Among 13 crystals of two elements, we look for one with a bulk modulus of 367.9 GPa, within 9.0 GPa. We calculate candidates one by one with PET-MAD-S 1.6 in UPET. Previous calculations supply the mean nearest-neighbour distance for all candidates, which the table shows.

```
candidate	structure	mean nearest-neighbour distance (Å)
Si7Ge5	Cm	2.378
LuAu	CsCl type	3.025
Ge7C	P3m1	2.277
Na5Li	P-3m1	3.499
TaW7	P-4m2	2.612
ThSc3	Cu3Au type	3.355
InSb	R-3m	3.039
BaI2	fluorite	3.593
BN	wurtzite	1.561
SrSi2	P4_332	2.680
RuP2	Pnnm	2.274
SiC	rock salt	2.017
ScN	rock salt	2.239
```

For crystals of two elements, earlier results link a larger mean nearest-neighbour distance to a lower bulk modulus in most cases. We let this steer the search. We start with ThSc3, whose bulk modulus comes out at 56.3 GPa. Too low. A smaller mean nearest-neighbour distance should help, so we try BN (1.561 Å) and get 364.4 GPa. This is the crystal we are looking for, so the search stops here.